Among 10 platinum-doped crystals, we look for a change in volume per atom of 2.225 % within 0.100 %, computing each candidate with PBEsol in VASP. For each candidate, the distance to the site's neighbours is known from earlier calculations. The table lists these values.

```
candidate,crystal structure,defect,mean distance to neighbours (Å)
Mg5Au,R32,"Pt-doped, cell of 24 atoms",2.9715
Cu3Ag3Au2,P4mm,"Pt-doped, cell of 32 atoms",2.7021
CoSi2,fluorite,"Pt-doped, cell of 24 atoms",2.4507
Pd2Si,I4/mmm,"Pt-doped, +1.5% biaxial strain in the (001) plane, cell of 24 atoms",2.6861
Fe2CoNi,Pmm2,"Pt-doped, cell of 24 atoms",2.5493
CoNiSi2,Pmmm,"Pt-doped, −3.6% biaxial strain in the (100) plane, cell of 32 atoms",2.6610
Al2Cu,I4/mcm,"Pt-doped, cell of 24 atoms",2.5732
CuPd,CsCl type,"Pt-doped, cell of 32 atoms",2.6302
Co,fcc,"Pt-doped, cell of 27 atoms",2.5150
Al4RhRu3,Im-3m,"Pt-doped, cell of 32 atoms",2.6098
```

Among platinum-doped crystals, a larger distance to the site's neighbours has mostly gone together with a smaller change in volume per atom in earlier results, and the search makes use of this. The search opens with Pt-doped Al2Cu. Its change in volume per atom is 1.441 %. To raise the result, we pick Pt-doped Co, whose distance to the site's neighbours is smaller at 2.5150 Å. The calculation gives 2.027 %. A straight line through the two latest results points to a distance to the site's neighbours near 2.4953 Å. Of the candidates left, Pt-doped CoSi2 (2.4507 Å) fits best. It gives 2.956 %. The search ends here without a match. The results so far and the search rule place the wanted distance to the site's neighbours between 2.4507 Å and 2.5150 Å, but none of the untried candidates falls in that range. The closest value comes from Pt-doped Co, at 2.027 %.